Selecting a crystal by minimum direct gap from crystals that contain germanium

Which of 9 crystals that contain germanium has a minimum direct gap of 3.847 eV, within 0.200 eV? We calculate the minimum direct gap for one candidate at a time with r2SCAN in GPAW 26.7.0.

Earlier calculations give the formation energy of each candidate, as listed below.

| candidate | formation energy (eV/atom) |
|---|---|
| SiGe3O8 (C2) | −2.010 |
| SiGe2 (C2/m) | 0.012 |
| In2CdGeP4 (I-42m) | −0.276 |
| ZrGeTe4 (Cmc2_1) | −0.609 |
| WGeO4 (P2_13) | −1.905 |
| Si7GeC8 (P3m1) | −0.234 |
| Si14GeSn (P-4m2) | 0.045 |
| BaSrHfGeO6 (F-43m) | −3.036 |
| ZrGeSn2Se4S4 (C2) | −0.628 |

For crystals that contain germanium, earlier results indicate that the formation energy and the minimum direct gap mostly move in opposite directions. The search therefore picks candidates by their formation energy. For the first candidate, BaSrHfGeO6, the calculation yields a minimum direct gap of 4.907 eV. Since the value is too high, the next choice is SiGe3O8, with a higher formation energy of −2.010 eV/atom. The calculation returns 4.545 eV. A linear estimate from the last two results points to a formation energy near −0.032 eV/atom. The closest remaining candidate is SiGe2, at 0.012 eV/atom, and it yields 1.328 eV. From a straight line through the two latest points, the target lies at a formation energy of about −1.571 eV/atom. Among the rest, WGeO4 with −1.905 eV/atom is closest. It returns 3.925 eV. With this result, the crystal matches the target, and the search finishes.